Calculations with r2SCAN in VASP are used to find the strain along [001] under uniaxial stress at which the phonon-limited electron mobility at 300 K across the stress of GaInAsP (Pmm2) equals 3977.1 cm²/(V s) to within 20.0 cm²/(V s). Mobilities combine HSE06 bands (VASP) with GGA electron–phonon couplings (Quantum ESPRESSO). Within this work, runs are possible at -3.6, -2.4, -1.2 and 0 % and at no other settings.

With 0 % as the first setting, the result is 4191.6 cm²/(V s).

A value that is too high at an end of the range leaves just one direction to go. So the search moves to -2.4 %. This run gives 3982.1 cm²/(V s). The tolerance is satisfied at this point, which concludes the search.